At which pressure does the band gap of N (Pa-3) equal 8.35 eV, within 0.06 eV? Calculations with HSE06+D3 in VASP 6.6.1 settle it. Only 0, 2, 4 and 8 GPa can be used. Other settings are not available for runs.

First run: at 0 GPa, the value is 9.58 eV. Run one sat at the edge of the available settings. It came out too high. The remaining candidates all lie on one side. Next is 4 GPa. Its value is 8.83 eV. A straight line through the last two runs reaches the target at about 6.6 GPa. The nearest available setting is 8 GPa. It gives 8.38 eV. The target is met. The search ends here, after three runs.